**Setting the density of ErAl2 (cubic Laves) by biaxial strain in the (001) plane**

The goal is the biaxial strain in the (001) plane at which ErAl2 (cubic Laves) has a density of 6.15 g/cm³, to within 0.01 g/cm³. Each run uses SevenNet-0 in SevenNet. Runs are possible only at 0, +0.8, +1.6 and +2.4 %.

The first run, at +0.8 %, gives 6.11 g/cm³.

Current value: too low. Because stretching a crystal usually lowers its density, we move to 0 %. Result: 6.15 g/cm³. The target is 6.15 g/cm³, and this result lies within the tolerance. We stop here.